### Setting the c-axis Drude plasma energy of YC2 (I4/mmm) by strain along [001] under uniaxial stress

Which strain along [001] under uniaxial stress gives YC2 (I4/mmm) a c-axis Drude plasma energy of 8.43 eV? A deviation of up to 0.02 eV is accepted. The c-axis Drude plasma energy is calculated with r2SCAN in the unnamed code. Runs are possible only at -3, -2, -1 and 0 %.

We start at -1 % and get 8.04 eV.

This is too low. With a single run the direction is unknown, so we test -2 % and get 8.31 eV.

The direction was right, the step too small. Next is -3 %, which gives 8.43 eV.

The target is 8.43 eV, and this result lies within the tolerance. We stop here.